Using VASP 6.6.1 at the r2SCAN level, we calculate the effective hole mass of 16 crystals that contain chlorine one at a time until a value of 1.539 mₑ, within 0.070 mₑ, is found. The table below gives the minimum direct gap of each candidate, taken from previous calculations.

| candidate | minimum direct gap (eV) |
|---|---|
| MgCl2 (rutile) | 5.57 |
| CsKAgSbCl6 (F-43m) | 2.67 |
| CsSnIBrCl (P4/mmm) | 0.40 |
| LiScAg2Cl6 (Fm-3m) | 2.28 |
| K2SnPbCl6 (P4/mmm) | 1.49 |
| AuCl (I4_1/amd) | 2.15 |
| CsPbBr2Cl (P4/mmm) | 2.10 |
| Cs2SiCl2F4 (I4/mmm) | 6.21 |
| CsLiSn4Cl10 (I422) | 3.33 |
| La3BiCl4O4 (I4mm) | 4.63 |
| TlCl (CsCl type) | 2.51 |
| LiAgCl2 (R-3m) | 3.56 |
| Cd4P6ICl (C2) | 1.85 |
| KPb2PCl2 (P-6m2) | 0.81 |
| KCl (rock salt) | 5.84 |
| CsKICl (R3m) | 4.36 |

Previous results for crystals that contain chlorine reveal a positive correlation: those with a larger minimum direct gap mostly exhibit a larger effective hole mass. This informs the order of evaluation.

The first candidate, CsKAgSbCl6, gives an effective hole mass of 0.396 mₑ.

As this falls short of the target, a crystal with a larger minimum direct gap is chosen next: MgCl2, with 5.57 eV, which gives 1.483 mₑ.

Agreement with 1.539 mₑ is achieved within the tolerance, identifying this crystal as the one sought.